Among 11 crystals of space group Immm, we seek one whose effective hole mass is 1.650 mₑ, within 0.060 mₑ. Calculations with PBE in VASP check the candidates one at a time.

The band gap of every candidate is already known from earlier calculations. Here they are.

| candidate | band gap (eV) |
|---|---|
| Zr3HfO8 | 3.604 |
| Ge3SnO8 | 0.870 |
| Mg4CdO5 | 2.212 |
| Mg2SnS3 | 1.032 |
| ZnPb2O3 | 0.710 |
| Sc2GaN3 | 0.866 |
| ZrHf2Si4SnO16 | 2.132 |
| Sc3In2N5 | 1.130 |
| MgPb2SeS2 | 0.557 |
| SiGeSn2O8 | 1.124 |
| YSc2Al2N5 | 0.579 |

The choice follows a trend seen in earlier results for crystals of space group Immm. In these crystals, the effective hole mass mostly rises with the band gap. A larger band gap usually means a larger effective hole mass.

1. First up is MgPb2SeS2, with an effective hole mass of 0.248 mₑ.
2. The result is below the target. We turn to a crystal with a larger band gap: Mg4CdO5, at 2.212 eV. Its result is 1.832 mₑ.
3. A linear estimate points to a band gap near 2.022 eV. The nearest remaining candidate is ZrHf2Si4SnO16, with 2.132 eV. Its result is 1.683 mₑ.

That is close enough to 1.650 mₑ. The search among the crystals ends here.